This entry tracks the search for the share of Cu replaced by Co that brings the Poisson's ratio of Cu (fcc) to 0.3120, within 0.0030, using MACE-MPA-0 calculations in MACE 0.3.16. Runs exist for 0, 25, 50, 75 and 100 % and for no other settings.

A first calculation at 0 % comes out at 0.3434. An extreme setting was tried first. The value there is too high. Only one direction is left open. Setting 50 % is run next. It yields 0.3122. That is within the tolerance, so the search stops here.